## Picking a crystal by its effective hole mass from crystals that contain silver

The question is which of 12 crystals that contain silver has an effective hole mass of 0.400 mₑ, to within 0.030 mₑ. To answer it, we calculate the effective hole mass candidate by candidate, using r2SCAN in the unnamed plane-wave code. The table below lists the minimum direct gap for each candidate, taken from earlier calculations.

| candidate | structure | minimum direct gap (eV) |
|---|---|---|
| AgInTe2 | I-42d | 0.5 |
| AlGaAg2S4 | I-4 | 2.0 |
| ZnAg2GeTe4 | I-4 | 0.4 |
| SrAgBiSe3 | P2_1/m | 1.2 |
| CuAgBr2 | P3m1 | 0.7 |
| MgAg2GeSe4 | I-4 | 1.0 |
| NaAgTe | P4/nmm | 1.0 |
| Li3Ag5O4 | C2/m | 1.1 |
| BeAg2SnSe4 | I-4 | 0.9 |
| VAg3Te4 | P-43m | 0.8 |
| GaCd2AgSe4 | I-42m | 0.9 |
| AlGaAg2Se4 | I-4 | 1.3 |

For crystals that contain silver, a larger minimum direct gap mostly goes with a larger effective hole mass, as earlier results show. That helps us decide which candidate to try.

Our first candidate, GaCd2AgSe4, gives 0.277 mₑ.

The value is below the target. We move to a larger minimum direct gap and pick Li3Ag5O4, with 1.1 eV, which gives 0.907 mₑ.

Since the result is too high, the next candidate should have a smaller minimum direct gap. We take MgAg2GeSe4 (1.0 eV) and get 0.379 mₑ.

We have found our crystal, so the search is finished.